Search over strain along [0001] under uniaxial stress for a chosen uniaxial stress of Si11Ge3 (R3m)

At what strain along [0001] under uniaxial stress does the uniaxial stress of Si11Ge3 (R3m) come to 0.6 GPa within 0.1 GPa? I determined this with SevenNet-l3i5 calculations in SevenNet. The available runs cover -1, -0.5, +0.5 and +1 % and nothing in between.

The first run, at +1 %, gives 1.3 GPa. At this point the value was too high, and it is known that more stretching needs more tensile stress. Following that, I tried +0.5 %, which gave 0.6 GPa. That is within the tolerance, so I ended the search here after two runs.